The aim is to find the biaxial strain in the (100) plane at which TaMo (Cmmm) has a density of 13.39 g/cm³, within 0.02 g/cm³. Each run is a PET-OMat-S calculation in UPET 0.3.1. Runs are possible at 0, +0.75, +1.5 and +2.25 % only.

The search begins at +0.75 %, which gives 13.49 g/cm³.

Stretching a crystal usually lowers its density. With the value too high, +2.25 % is the next setting, and it yields 13.28 g/cm³.

The last two results, joined by a straight line, reach the target at about +1.46 %. At +1.5 %, the nearest available setting, the result is 13.39 g/cm³.

That meets the target of 13.39 g/cm³. Search complete.